For SiO2 (P6_222), the biaxial strain in the (0001) plane required to bring the mean nearest-neighbour distance to 1.6302 Å, within 0.0005 Å, was established by a series of PBE calculations with VASP. No runs are possible at settings other than -1.2, 0, +1.2 and +2.4 %.

At −1.2 %, a value of 1.6198 Å was obtained. The value obtained so far was too low. Since stretching a crystal usually moves its atoms apart, the search moved to 0 %, which gave 1.6229 Å. From a straight line through the two most recent points, the target is expected at about +2.8 %. The run at +2.4 %, the nearest available setting, yielded 1.6301 Å. The deviation from the target of 1.6302 Å is smaller than the tolerance, and the search was stopped at this point.

For reference, the runs discussed above are tabulated below in the order in which they were made.

| strain (%) | mean nearest-neighbour distance (Å) |
|---|---|
| −1.2 | 1.6198 |
| 0 | 1.6229 |
| 2.4 | 1.6301 |